Goal: find the pressure at which the maximum zone-centre phonon frequency without LO shift of BAs (zinc blende) reaches 747 cm⁻¹, within 3 cm⁻¹. Calculations with PBEsol in Quantum ESPRESSO answer this. Calculations are available at 0, 3, 6, 9 and 12 GPa and at no other settings.

The first run, at 9 GPa, gives 734 cm⁻¹. That is too low, and one run does not show which way to go, so a second run is made at 3 GPa. It gives 707 cm⁻¹.

By a straight line through the last two points, the target lies at about 11.9 GPa. The run at 12 GPa, the closest setting available, gives 746 cm⁻¹. This is within the tolerance, so the search ends.